Maximum zone-centre phonon frequency without LO shift as a criterion for choosing among crystals that contain gallium

For 15 crystals that contain gallium, the maximum zone-centre phonon frequency without LO shift is not yet known. The crystal that reaches 728 cm⁻¹, within 20 cm⁻¹, is located by calculating the candidates successively with MACE-MPA-0 in MACE 0.3.16.

For each of the candidates, the bulk modulus is already known from previous calculations and is shown below.

```json
[
  {"candidate": "ZnAl3GaCdO8", "structure": "R3m", "bulk modulus (GPa)": 168.60},
  {"candidate": "ScTaAlGa", "structure": "Pmm2", "bulk modulus (GPa)": 121.06},
  {"candidate": "AlGaIn3P5", "structure": "Cm", "bulk modulus (GPa)": 78.19},
  {"candidate": "Ga4In4As5P3", "structure": "P3m1", "bulk modulus (GPa)": 59.23},
  {"candidate": "Mn3Ga2Co6Ge", "structure": "P-3m1", "bulk modulus (GPa)": 177.36},
  {"candidate": "AlGa2BAs4", "structure": "Cm", "bulk modulus (GPa)": 72.73},
  {"candidate": "Sc2Ga5InN8", "structure": "P-42m", "bulk modulus (GPa)": 127.80},
  {"candidate": "GaInAsN", "structure": "R3m", "bulk modulus (GPa)": 73.18},
  {"candidate": "Sc2GaN3", "structure": "Immm", "bulk modulus (GPa)": 195.79},
  {"candidate": "V3Mn3Ga2N2", "structure": "P-4m2", "bulk modulus (GPa)": 145.37},
  {"candidate": "AlGa7Sb2P6", "structure": "Pm", "bulk modulus (GPa)": 69.13},
  {"candidate": "ScGaN2", "structure": "P3m1", "bulk modulus (GPa)": 105.22},
  {"candidate": "YAl2GaN4", "structure": "Pm", "bulk modulus (GPa)": 150.22},
  {"candidate": "Ga5SbAs4", "structure": "Cm", "bulk modulus (GPa)": 56.61},
  {"candidate": "AlGa5As2P4", "structure": "Cm", "bulk modulus (GPa)": 80.70}
]
```

Within crystals that contain gallium, earlier calculations show that a higher maximum zone-centre phonon frequency without LO shift mostly accompanies a higher bulk modulus. Candidates are chosen with this in mind. The search begins with AlGaIn3P5. Its maximum zone-centre phonon frequency without LO shift is calculated to be 402 cm⁻¹. Since the value is too low, ZnAl3GaCdO8 is calculated next, its bulk modulus (168.60 GPa) being higher. The result is 760 cm⁻¹. The last two results, joined by a straight line, suggest a bulk modulus of about 160.52 GPa. Among the candidates not yet calculated, YAl2GaN4 (150.22 GPa) is closest. It gives 702 cm⁻¹. The search is concluded with a negative result. According to the results so far and the rule applied, the bulk modulus of the sought crystal ought to lie in the interval from 150.22 GPa to 168.60 GPa. Every untried candidate lies outside it. The closest value recorded is 702 cm⁻¹, for YAl2GaN4.